We want the pressure at which GaCuSeO (R3m) has a Fermi velocity of 3.178 ×10⁵ m/s, with a tolerance of 0.010 ×10⁵ m/s. Each run is an r2SCAN calculation in VASP 6.6.1. Before these calculations, the structures had been relaxed with PBEsol, which is a different method. For this question, the set of allowed settings is fixed: 0, 1.5, 3 and 6 GPa.

Run 1 is at 0 GPa and gives 3.101 ×10⁵ m/s. The result of the first run, made at the edge of the range of settings, was below the target. This leaves settings on one side only. Of these, 3 GPa is run next, with the result 3.149 ×10⁵ m/s. A linear estimate from the last two runs puts the target near 4.8 GPa. We use the closest available setting, 6 GPa. It gives 3.202 ×10⁵ m/s. The search ends without a match. The target of 3.178 ×10⁵ m/s lies between the results for the neighbouring settings 3 GPa and 6 GPa, but neither result is within the tolerance. The closer of the two is 6 GPa, with 3.202 ×10⁵ m/s. A straight line between the two results reaches the target at about 4.6 GPa.